# Determination of the biaxial strain in the (010) plane at which Sn4AsClF4 (Cm) attains a target minimum direct gap

The aim was to find the biaxial strain in the (010) plane for which the minimum direct gap of Sn4AsClF4 (Cm) equals 0.71 eV to within 0.01 eV. To this end, rev-vdW-DF2 calculations were run with VASP 6.6.1. For this search, computations are limited to the settings 0, +1, +2 and +3 %.

The search was started at 0 %. The result was 0.57 eV. A value below the target was obtained in the first run, which used a setting at one end of the range. The search is therefore continued on the one remaining side, with +1 %. The result is 0.62 eV. A straight line through the last two runs reaches the target at about +2.8 %. The nearest available setting, +3 %, was used next and gave 0.71 eV. This lies within the tolerance, and the search is ended.